## Finding the biaxial strain in the (001) plane that gives TiNbAl2Ru4 (P4/mmm) a chosen strain normal to the plane

At what biaxial strain in the (001) plane does the strain normal to the plane of TiNbAl2Ru4 (P4/mmm) come to -1.493 %, give or take 0.200 %? This search answers the question with r2SCAN calculations run in GPAW 26.7.0. Runs are available at -2, -1, +1 and +2 % and at no other settings.

The first run, at +1 %, gives -0.778 %. The value obtained so far is too high. Since a crystal that is stretched in a plane usually gets thinner across it, the next run uses +2 %, which gives -1.514 %. That is within the tolerance, and the search stops here, after two runs in total.